**Locating the shear strain between [11-20] and [1-100] at which Ca2HN (P-3m1) attains a given band gap**

At which shear strain between [11-20] and [1-100] does the band gap of Ca2HN (P-3m1) come to 1.58 eV, to within 0.01 eV? This question is addressed through PBE calculations carried out in GPAW. The runs are restricted to 0, +1.5, +3 and +4.5 %, and no other settings are available.

The initial run was made at 0 % and produced 1.65 eV. The first run used the setting at one end of the range, and its value came out too high. That leaves only the settings on one side, so +1.5 % is tried next. It gives 1.61 eV. A linear estimate from the last two results places the target at about +2.6 %. The run was made at +3 %, the closest setting available, and yielded 1.58 eV. This value agrees with the target of 1.58 eV within the tolerance, and the search ends here.